We seek the biaxial strain in the (001) plane at which NbWMo2 (P2/m) has an in-plane stress of 3.921 GPa, within 0.800 GPa. The answer comes from PBE calculations in ABINIT. Only the settings -2, -1, +1 and +2 % are available for runs.

A first run at +2 % gives 7.206 GPa. The current result is too high. Because more stretching needs more tensile stress, the search turned to −1 %, which gave −3.893 GPa. The last two runs define a straight line. It meets the target near +1.1 %. The nearest setting we can use is +1 %, which gives 3.721 GPa. This is within the tolerance, and the search ends.

All runs described above are listed here in order.

```
strain (%)  in-plane stress (GPa)
2                           7.206
−1                         −3.893
1                           3.721
```